The formation energy of crystals of space group R-3: finding a match to a target

The task: find which of 15 crystals of space group R-3 reaches a formation energy of -1.1959 eV/atom, within 0.0900 eV/atom, calculating one candidate at a time with PBE in VASP.

Earlier calculations supply the following values of volume per atom:

\begin{tabular}{lr}
\hline
candidate & volume per atom (Å³) \\
\hline
KSbN2O8 & 12.37 \\
Sc2SnPbO6 & 14.58 \\
ZnIn2GeO6 & 11.62 \\
SnSb7 & 30.47 \\
Co3AuSb8 & 21.61 \\
ZnWF6 & 14.25 \\
ZnSiCl6 & 21.54 \\
MgHgC2O6 & 11.13 \\
LaMo6Se8 & 21.34 \\
Tb3VCd5 & 24.27 \\
HfCoO3 & 11.63 \\
Ta3Nb3Sb2 & 18.55 \\
WSO6 & 10.28 \\
FeNiO3 & 9.15 \\
Ba2TaBiS6 & 26.72 \\
\hline
\end{tabular}

Earlier results for crystals of space group R-3 show that those with a larger volume per atom mostly have a higher formation energy. This guides the choice.

First comes KSbN2O8, which gives -0.4820 eV/atom. This is more than the target, which points toward a smaller volume per atom. WSO6, with 10.28 Å³, gives -1.2189 eV/atom. The search therefore ends here with the crystal sought.